Goal: a volume per atom of 14.05 Å³ for Hf2Mo2CN (Cmmm), within 0.02 Å³, by tuning the biaxial strain in the (010) plane. Calculations: PBEsol in VASP. The settings open to me are 0, +1, +2 and +3 %, and nothing else.

Starting at 0 %, I get 13.74 Å³. Result is too low. From physics, stretching a crystal usually gives it more volume. Next I ran +2 %, and it gave 14.05 Å³. Good enough: the result is within tolerance, and I made two runs in total.